We want to find the strain along a shortest lattice vector under uniaxial stress at which WMoS4 (single layer) has a minimum direct gap of 2.32 eV, give or take 0.01 eV. To do so, we run calculations with HSE06@PBE in GPAW 26.7.0. The crystal structures used here had been relaxed beforehand with a different method, PBEsol. Only the following settings can be computed: 0, +0.8, +1.6 and +3.2 %.

We begin at 0 %, which gives 2.39 eV.

The first run already used a setting at one end of the available range, and its result came out too high. That leaves only settings on one side to try, so the next run uses +0.8 %. It gives 2.36 eV.

Drawing a straight line through the two most recent results points to about +1.87 %. We take the closest setting, +1.6 %, and get 2.32 eV.

That result lies within the tolerance, and the search ends here, after three runs.